Here we search for the pressure that gives Mg2Pb (antifluorite) a mean nearest-neighbour distance of 2.91 Å, within 0.01 Å. Each run is a calculation with PBE+SOC in SIESTA 5.4.2. For this question, the runs are limited to 0, 1.5, 3 and 4.5 GPa. Other settings cannot be computed here.

At 0 GPa, the first calculation gives 3.00 Å. Our result is too high, so we need to move the setting. We know that pressure usually brings the atoms closer together. That points us to 1.5 GPa, which gives 2.97 Å.

A linear estimate based on the last two runs points to about 4.5 GPa. At 4.5 GPa, the nearest available setting, the result is 2.91 Å. The run at 4.5 GPa gives 2.91 Å, which meets the target. We can stop here, after three runs.